# Searching films that contain oxygen for a target electron affinity

We want to find, among 9 films that contain oxygen, one with an electron affinity of 5.046 eV, give or take 0.080 eV. Candidates are calculated one after another with PBEsol in VASP.

The table below lists the band gap for each candidate, taken from earlier calculations.

| candidate | crystal structure | film | band gap (eV) |
|---|---|---|---|
| NbAlO4(100) | P2_1 | 4.9 Å | 3.03 |
| MgZn2CdO4(010) | Cm | 6.7 Å | 1.43 |
| Cu3AuO2(0001) | R-3m | 8.7 Å | 0.26 |
| MgZnCdO3(010) | Cm | 5.0 Å | 1.48 |
| TeO2(001) | – | 9 Å, Te at the surface | 2.39 |
| PbGeO3(001) | C2/m | 6.7 Å | 1.90 |
| ScAlGa2O6(100) | – | 12 Å, Sc at the surface | 3.44 |
| MgCd2O3(11-20) | P3m1 | 3.4 Å | 1.76 |
| SrBi2O6(11-20) | P-31m | 11.2 Å | 0.82 |

For films that contain oxygen, previous results suggest that the electron affinity is usually smaller when the band gap is larger. This steers the search.

1. We start with MgZnCdO3(010), which gives 4.059 eV.
2. Since the value is too low, a crystal with a smaller band gap comes next. That is Cu3AuO2(0001), at 0.26 eV, and it yields 5.091 eV.

This is the crystal in question, found after two runs.